Calculations with PBE in the unnamed plane-wave code are used to find the isotropic strain at which SnO2 (rutile) has an energy above the undeformed crystal of 8 meV/atom, to within 2 meV/atom. At settings other than +0.6, +1.2, +1.8, +2.4 and +3 %, no runs could be done.

At +1.8 %, the first calculation gives 19 meV/atom. Up to this point the value was too high. It is known that the energy rises as the crystal is deformed further, so the search moved to +0.6 % and obtained 2 meV/atom. The target lies between the results at +0.6 % and +1.8 %, so the next run is at +1.2 %, between them. It gives 9 meV/atom. This is within the tolerance, so the search ended after three runs.